One candidate at a time, PBE calculations in GPAW 26.7.0 are used to find which of 12 crystals of space group Pmm2 that contain platinum reaches a net spin moment per atom of 2.2 μB, to within 0.1 μB. Values of density of states near the Fermi level for the candidates are known from earlier calculations and are given in the following table.

| candidate | DOS within 0.2 eV of the Fermi level (states/eV per atom) |
|---|---|
| MnNi4PdPt2 | 1.3 |
| FeNi2Pt | 0.8 |
| Fe3NiPdPt | 0.6 |
| Fe2CoNi2Pt3 | 0.6 |
| CoCuAuPt | 0.9 |
| NiCu2Pt | 1.0 |
| MnCoNi3Pt3 | 1.1 |
| MnFeNi4Pt2 | 0.7 |
| Co3NiPdPt | 1.2 |
| Fe2Co2Ni3Pt | 0.7 |
| CoNi3PdPt3 | 1.3 |
| Mn3NiPdPt | 0.5 |

Previous results show that, for crystals of space group Pmm2 that contain platinum, the densities of states near the Fermi level and net spin moments per atom mostly move in opposite directions: a higher density of states near the Fermi level goes with a smaller net spin moment per atom. The choice was made accordingly.

1. Fe2CoNi2Pt3 is calculated first: 1.3 μB.
2. Below target, hence a candidate with a lower density of states near the Fermi level: Mn3NiPdPt (density of states near the Fermi level 0.5 states/eV per atom) gives 2.2 μB.

This crystal is the one sought, and the search ends here.